The task is to find the biaxial strain in its plane at which the mean nearest-neighbour distance of NbWS4 (single layer) reaches 2.424 Å, within 0.001 Å. Each run is an AM05 calculation in SIESTA 5.4.2. The set of permitted settings is limited to 0, +1.2, +2.4 and +3.6 %.

At 0 %, the first run yields 2.417 Å. It is known that stretching a crystal usually moves its atoms apart. As the value so far is too low, +1.2 % is the appropriate next setting. It yields 2.424 Å. The run at +1.2 %, with 2.424 Å, meets the target of 2.424 Å. In total the search needed two runs.